**Target lattice parameter c for La2YScO6 (Amm2): scan of pressure**

The lattice parameter c of La2YScO6 (Amm2) is to reach 8.204 Å within 0.020 Å. The pressure needed is found by calculations with PBEsol in SIESTA. Calculations can be run at 0, 5, 10 and 15 GPa and at no other settings.

At 0 GPa the value is 8.474 Å. The value so far is too high. Since pressure usually shortens the lattice parameters, the next setting is 5 GPa, which gives 8.333 Å. A straight line through the last two results points to about 9.6 GPa. The nearest setting, 10 GPa, gives 8.204 Å. The search is complete after three runs, as this result lies within tolerance.